**Density of states at the Fermi level across crystals that contain tungsten: locating a wanted value**

Which of 8 crystals that contain tungsten has a density of states at the Fermi level of 0.32 states/eV per atom, within 0.02 states/eV per atom? We answer this by calculating the density of states at the Fermi level with PBEsol in GPAW 26.7.0, one candidate after the other.

The following table gives the volume per atom for each candidate, as obtained in earlier calculations.

```
candidate         volume per atom (Å³)
AlW3 (Fm-3m)                    15.365
WSiC2 (P-4m2)                   11.727
VWSi3Ge (P4mm)                  13.420
WC (zinc blende)                12.631
WPb2 (P6_222)                   21.517
CuW3 (Fm-3m)                    14.842
WC2 (P6_222)                     8.710
TaVWC3 (P3m1)                   10.051
```

Earlier results for crystals that contain tungsten show that those with a larger volume per atom mostly have a higher density of states at the Fermi level. This guides which candidate to try next.

Our first calculation, for CuW3, gives a density of states at the Fermi level of 1.15 states/eV per atom. Too high, so we choose a smaller volume per atom. The next candidate is WC2 (8.710 Å³), which gives 0.32 states/eV per atom. Since this matches 0.32 states/eV per atom within the tolerance, the search ends with this crystal.